### Targeting a given minimum direct gap within crystals that contain sulfur

The candidates are 12 crystals that contain sulfur, and the target is a minimum direct gap of 2.67 eV, within 0.08 eV. Calculations with PBE in VASP treat them one at a time.

Earlier calculations give the volume per atom of each candidate, listed in the table below.

| candidate | structure | volume per atom (Å³) |
|---|---|---|
| Mg2HgSe2S | Imm2 | 26.806 |
| Pb5Te3SeS | I4mm | 32.907 |
| Mg2TeS | R3m | 28.327 |
| Cd2SeS | P-4m2 | 27.901 |
| CaAl2S4 | spinel | 21.292 |
| Si4SN4O | Cm | 12.779 |
| Zn2CdTeS2 | Imm2 | 24.948 |
| Pb5SeS4 | C2/m | 27.675 |
| ZrPt2SnS8 | C2/m | 22.387 |
| ScAgS2 | R3m | 21.122 |
| K2S3 | Cmc2_1 | 28.483 |
| ZnCd2S3 | I-4m2 | 23.993 |

Within crystals that contain sulfur, those with a larger volume per atom have mostly shown a smaller minimum direct gap in earlier results, and the selection follows this rule. For ZrPt2SnS8, the first candidate, the result is 0.88 eV. A value that is too low calls for a smaller volume per atom, so Si4SN4O, whose volume per atom is 12.779 Å³, is calculated next, giving 4.82 eV. The value is too high, which points to a larger volume per atom. The next candidate, CaAl2S4 at 21.292 Å³, gives 2.67 eV. The search therefore ends here, with this crystal as the one sought.